Ba2PCl (R-3m): the strain along [11-20] under uniaxial stress is sought at which the transverse strain equals 0.51 % within 0.05 %. Runs use PBEsol in Quantum ESPRESSO 7.5. The available settings are limited to -1.6, -0.8, +0.8 and +1.6 %.

First run, at +1.6 %: −0.51 %.

The value is too low. Since a crystal that is stretched in one direction usually shrinks across it, the next setting is +0.8 %, which gives −0.26 %.

A straight line through the last two runs reaches the target at about −1.66 %. The nearest available setting, −1.6 %, gives 0.52 %.

This meets the target of 0.51 % within tolerance, so no further runs are needed.